Target: a volume per atom of 27.6 Å³, within 0.5 Å³, among 16 crystals of space group P-3m1 that contain chlorine. Candidates are computed in turn with PBE in VASP.

The mean atomic mass of each candidate is already known:

| candidate | mean atomic mass (u) |
|---|---|
| K2NaCl3 | 34.59 |
| RbAgCl2 | 66.06 |
| Cs3BrCl2 | 91.59 |
| K3BrCl2 | 44.68 |
| KNaCl2 | 33.25 |
| Cs2Ca2Br3Cl3 | 69.20 |
| Al2GaCl9 | 36.89 |
| KTlCl2 | 78.59 |
| Cs4TaBiCl12 | 74.83 |
| Cs3Sb2Cl9 | 68.66 |
| CsTlCl2 | 102.05 |
| Cs4BiSbCl12 | 71.54 |
| Rb3BrCl2 | 67.87 |
| Cs2CrAgCl6 | 63.84 |
| Na2ZrWCl6 | 53.37 |
| Cs4NbBiCl12 | 69.94 |

Among crystals of space group P-3m1 that contain chlorine, those whose mean atomic mass is higher have mostly shown a larger volume per atom in earlier results. The search uses this as a guide.

First candidate: Cs2Ca2Br3Cl3, with a volume per atom of 37.7 Å³. The result is too high. Next comes KNaCl2, whose mean atomic mass is lower (33.25 u). It gives 27.5 Å³. With this result the search has found its crystal, after two runs.